# Finding a crystal with a given elastic constant C44 among crystals that contain nitrogen

Which of 10 crystals that contain nitrogen has an elastic constant C44 of 75.3 GPa, within 4.0 GPa? We calculated the elastic constant C44 one candidate at a time with MACE-MPA-0 in MACE. From earlier calculations, the candidates have the following values of formation energy.

| candidate | structure | formation energy (eV/atom) |
|---|---|---|
| Ti2TaWN4 | P3m1 | −1.088 |
| HfN | rock salt | −1.817 |
| VCrCN | P4/mmm | −0.478 |
| YSc2InN4 | I-4m2 | −1.308 |
| Hf4C3N | Pm-3m | −1.286 |
| Sc4InN5 | I4/m | −1.515 |
| B5SbN6 | P3m1 | −0.611 |
| ZrHf5N6 | P-6m2 | −1.770 |
| VCoN2 | R-3m | −0.299 |
| Li6I3N | P-3m1 | −0.916 |

In earlier results for crystals that contain nitrogen, the elastic constant C44 was mostly lower where the formation energy was higher. The search uses this as a guide.

For Sc4InN5, the first candidate, the elastic constant C44 is 151.9 GPa.

The value is above the target, and the next candidate therefore has a higher formation energy. For Li6I3N, with −0.916 eV/atom, the result is 19.3 GPa.

A linear estimate from the last two results points to a formation energy of about −1.169 eV/atom. Among those left, Ti2TaWN4 (−1.088 eV/atom) is closest, with a result of 76.6 GPa.

This is within the tolerance, so the crystal sought has been found after three runs.